# Screening of crystals that contain antimony for a set effective electron mass

Here, 16 crystals that contain antimony are candidates, and the task is to find one whose effective electron mass is 1.38 mₑ, within 0.05 mₑ. Effective electron mass is calculated for each in turn with PBE in VASP.

Each candidate's band gap, known from earlier calculations, is given in the following table.

```
candidate	band gap (eV)
Al2GaSb2As (Imm2)	0.4
ScAlSb2 (R3m)	0.8
Li2NbSbO6 (R-3)	2.7
VGe2SbO6 (Amm2)	1.6
Si3Sb4O12 (I-43d)	4.0
Al5GaSb2As3P (Pm)	0.6
Al4Sb3P (Pmm2)	0.6
Al4SbAs2P (Pmm2)	0.8
Al5InSb5As (Cm)	0.5
KNa2Au3Sb2 (R3m)	0.4
Cd2Sb2O7 (C2/m)	0.8
Hf2AgSbO6 (R3)	2.9
BaNbSbO6 (P312)	2.4
KNaSb2O6 (R3)	2.6
LiSbO3 (R-3)	2.8
GaSbO4 (P3_121)	2.2
```

Guiding the choice here is a trend from earlier results for crystals that contain antimony, in which a larger band gap mostly comes with a larger effective electron mass.

The first candidate is LiSbO3, with an effective electron mass of 0.44 mₑ. Too low. Next comes Si3Sb4O12, whose band gap is larger at 4.0 eV, and it gives 1.42 mₑ. This matches the target of 1.38 mₑ within the tolerance, and after two runs the crystal sought has been found.